# Search over pressure for a target change in volume per atom of TiMo (Cmmm)

At which pressure does the change in volume per atom of TiMo (Cmmm) come to -3.762 %? The tolerance is 0.200 %. Runs are done with LDA in SIESTA 5.4.2. The choice is limited to 4, 8, 12 and 16 GPa. Runs at other settings are not possible.

At 12 GPa, the first calculation gives -5.219 %. The value lies below the target. A second run at 16 GPa should show the direction. It gives -6.756 %. By a straight line through the last two results, the target lies near 8.2 GPa. 8 GPa is the closest setting available. It yields -3.665 %. The target was -3.762 %. This result is within the tolerance. No further runs are needed.